This part of the report searches 14 films with (010) faces that contain oxygen for one with an electron affinity of 3.35 eV, within 0.10 eV, and the electron affinity of each candidate is calculated in turn with PBEsol in SIESTA 5.4.2. The geometries were not relaxed as part of these calculations, but had been relaxed beforehand with PBE. From earlier calculations, the band gap is available for every candidate, as shown in the following table.

| candidate | crystal structure | film | band gap (eV) |
|---|---|---|---|
| ZrHfO4(010) | Pc | 15.2 Å | 3.4 |
| HfSiO4(010) | Cmmm | 13.1 Å | 1.5 |
| Li2ZrO3(010) | C2/c | 13.6 Å | 2.8 |
| SiGeO4(010) | Cmmm | 12.4 Å | 1.9 |
| Ba2LaTaO6(010) | C2/m | 9.2 Å | 2.3 |
| ZrTiO4(010) | P2_12_12 | 7.7 Å | 2.6 |
| Ta2O5(010) | Pmmn | 6.6 Å | 1.7 |
| Sc2TiSiO7(010) | Cm | 13.1 Å | 3.7 |
| Mg3CdO4(010) | C2/m | 7.7 Å | 0.8 |
| Si2N2O(010) | Cmc2_1 | 5.5 Å | 2.6 |
| Sr2ZnWO6(010) | P2_1/c | 11.4 Å | 2.0 |
| Sc2TaNbO8(010) | Cmmm | 10.4 Å | 1.8 |
| TaNbO5(010) | Cm | 9.6 Å | 1.9 |
| GeSnO4(010) | P2_1/c | 4.7 Å | 1.8 |

Earlier results for films with (010) faces that contain oxygen show that those with a larger band gap mostly have a smaller electron affinity, and this trend was used to guide the choice of candidates.

The search begins with HfSiO4(010), for which the calculation gives 5.71 eV.

Since the result is too high, I chose a crystal with a larger band gap next, namely Li2ZrO3(010) (2.8 eV), and it gives 2.54 eV.

As this is too low, a crystal with a smaller band gap was needed, so Ba2LaTaO6(010) (band gap of 2.3 eV) came next and gave 2.42 eV.

This does not fit the rule of thumb, since the result for Ba2LaTaO6(010) is further from the target, which means that more than the band gap is involved, and the search continues. Because the last result is too low, Ta2O5(010) was taken next, as its band gap of 1.7 eV is smaller, and the calculation gives 3.81 eV.

As this is too high, a crystal with a larger band gap was needed, so Sr2ZnWO6(010) (band gap of 2.0 eV) came next and gave 3.40 eV.

Since this result lies within the tolerance, this crystal is the one being looked for, and the search was complete after five runs.